For RbKAl2Ge2O8 (P3), the biaxial strain in the (0001) plane is sought at which its volume per atom comes to 15.971 Å³, within 0.050 Å³, by means of PBEsol calculations performed with VASP 6.6.1. Calculations are available only at 0, +1, +2 and +3 %, so the answer can be given only in terms of these settings.

The first run, at 0 %, gives 15.876 Å³. The value obtained so far is too low, and since stretching a crystal usually gives it more volume, the next run was placed at +1 %, which gave 16.131 Å³. The search ends without a setting that meets the tolerance. The target of 15.971 Å³ lies between the results at the neighbouring settings 0 % and +1 %, yet neither comes close enough, the nearer being 0 % with 15.876 Å³. A straight line between the two results would reach the target at about +0.4 %.